Adjusting the biaxial strain in the (010) plane to set the band gap of Zn2SiGeP4 (Pc)

The task here is to find the biaxial strain in the (010) plane at which the band gap of Zn2SiGeP4 (Pc) comes to 1.778 eV, within 0.010 eV. We answer it by calculation with HSE06@PBE in GPAW 26.7.0. Before these calculations were made, the structures were relaxed with r2SCAN, a different method. We are restricted to the settings 0, +1.2, +2.4 and +3.6 %, since these are the only ones for which calculations can be run.

Starting at +2.4 %, we find 1.622 eV.

The value is too low. Since one run alone does not show which way to go, we make a second at +1.2 %, which gives 1.751 eV.

We moved the right way, though not far enough, and so continue to 0 %, which yields 1.781 eV.

This is close enough to the target, and no further run is needed.

Exactly 1.778 eV would lie, by interpolation between the runs, at about +0.12 %.